## Screening crystals that contain chromium by mean nearest-neighbour distance

The goal is a mean nearest-neighbour distance of 2.6335 Å, within 0.0300 Å. There are 13 crystals that contain chromium to choose from, and each is calculated with PBEsol in Quantum ESPRESSO 7.5 only when needed.

The mean atomic mass of each candidate is already known and is listed below:

| candidate | mean atomic mass (u) |
|---|---|
| CrAs (NiAs type) | 63.5 |
| Zr2Ti2CrN5 (Immm) | 40.0 |
| CrInAsO6 (P312) | 37.5 |
| Cr2O3 (R-3c) | 30.4 |
| VCr (P4/mmm) | 51.5 |
| CrSb2 (Pnnm) | 98.5 |
| Cr2SbTe (P-6m2) | 88.3 |
| CrPb2O5 (C2/m) | 68.3 |
| Cr2NiO4 (spinel) | 32.4 |
| Ti2NbVCr2N6 (P-3m1) | 35.6 |
| ZrHfCr4N6 (P3m1) | 46.8 |
| CrP (rock salt) | 41.5 |
| Na3CrBr6 (P-31c) | 60.0 |

The choice is guided by earlier results for crystals that contain chromium, where a larger mean nearest-neighbour distance is mostly found together with a higher mean atomic mass.

We start with Zr2Ti2CrN5. Its mean nearest-neighbour distance comes out as 2.1325 Å. Since the result is too low, we pick a crystal with a higher mean atomic mass, namely CrPb2O5 (68.3 u), and get 1.8919 Å. Against the rule of thumb, CrPb2O5 takes the result further from the target. Clearly mean atomic mass is not the only factor, and the search continues. With the value below the target, CrSb2 is chosen for its higher mean atomic mass of 98.5 u. It yields 2.6576 Å. Here the search ends, since this is the crystal we wanted.